Which of 10 crystals that contain aluminium has a Debye temperature of 368.8 K, within 20.0 K? We calculate the Debye temperature with PET-OMat-S in UPET, one candidate at a time.

Each candidate's mean atomic mass is known in advance and appears in the table.

```
candidate	structure	mean atomic mass (u)
AlB4P4N	R3m	20.8
GaAlSb2	Pmn2_1	85.1
AlIn6As5N2	Cm	79.9
Al2InAs2N	I-4m2	55.4
Al5Ni2	C2/m	36.0
BaHfAl4Au4	P4mm	121.2
AlCuIr2	P3m1	118.7
GaAlN2	R3m	31.2
Al2NiCu3O6	C2/m	33.3
AlInP2	R3m	50.9
```

When we look at earlier results for crystals that contain aluminium, a higher mean atomic mass tends to go with a lower Debye temperature. That gives us a sensible way to choose.

Our first calculation is for GaAlN2, with a result of 735.2 K. Too high. The next candidate should have a higher mean atomic mass, so we take GaAlSb2, at 85.1 u, and get 259.4 K. A linear estimate from the last two results suggests a mean atomic mass of about 72.7 u. Among the crystals still left, AlIn6As5N2 is nearest, at 79.9 u. Its result is 267.6 K. The result is below the target. Following the rule of thumb, we move to a lower mean atomic mass and choose Al2InAs2N (55.4 u), which gives 341.1 K. If the mean atomic mass and the result were linked by a straight line, the target would sit at about 46.2 u. We choose AlInP2, whose mean atomic mass of 50.9 u is closest, and get 367.6 K. We are now close enough to the target of 368.8 K, and this crystal is the one we wanted.